The target is a maximum gap near the Fermi level of 0.65 eV, within 0.10 eV. There are 15 point defects in crystals that contain zinc to choose from. Each is calculated in turn with r2SCAN+D3(BJ)-ATM in the unnamed plane-wave code. The distance to the site's neighbours of every candidate is known from earlier calculations. We list them below.

```
candidate,crystal structure,defect,mean distance to neighbours (Å)
Sr2ZnMoO6,I4/m,"W-doped, cell of 40 atoms",1.915
ZnSnO3,R-3,"Se-doped, cell of 40 atoms",2.475
ScZnInO4,R3m,"Sn-doped, cell of 28 atoms",2.145
ZnGa2O4,spinel,"Cd-doped, cell of 56 atoms",2.108
ZnS,wurtzite,"W-doped, cell of 36 atoms",2.335
TiZnO3,R-3,"Ag-doped, cell of 40 atoms",2.229
Zn2PN3,Cmc2_1,"As-doped, cell of 36 atoms",1.789
MgZn2O3,Pmm2,12.5% Ag,2.202
Sr2ZnBiP,P2_1/m,"Sb-doped, cell of 30 atoms",2.653
Zn3Ga2Se6,R3,"B-doped, cell of 33 atoms",2.126
Mg5ZnO6,Amm2,"Na-doped, cell of 48 atoms",2.197
ZnGeO3,R3c,"In-doped, cell of 40 atoms",2.069
ZnAl2O4,spinel,"Cd-doped, cell of 56 atoms",2.076
ZnCu2SiS4,Pmn2_1,"Se-doped, cell of 32 atoms",2.373
Mg2Zn2Hg3Te7,Cm,"In-doped, cell of 28 atoms",2.884
```

For point defects in crystals that contain zinc, earlier results link the distance to the site's neighbours and the maximum gap near the Fermi level. A larger distance to the site's neighbours mostly means a smaller maximum gap near the Fermi level. The choice of candidates follows this rule.

The first candidate is B-doped Zn3Ga2Se6. Its maximum gap near the Fermi level comes out at 1.55 eV. The result is above the target. The next choice is Se-doped ZnCu2SiS4, with a larger distance to the site's neighbours of 2.373 Å. It gives 1.77 eV. The result for Se-doped ZnCu2SiS4 went the wrong way. The distance to the site's neighbours is clearly not the only factor. The search goes on. Since the value is too high, we move to a larger distance to the site's neighbours. The candidate is Sb-doped Sr2ZnBiP (2.653 Å), which gives 0.61 eV. The result is close enough to the target of 0.65 eV. This crystal is the answer, found after three runs.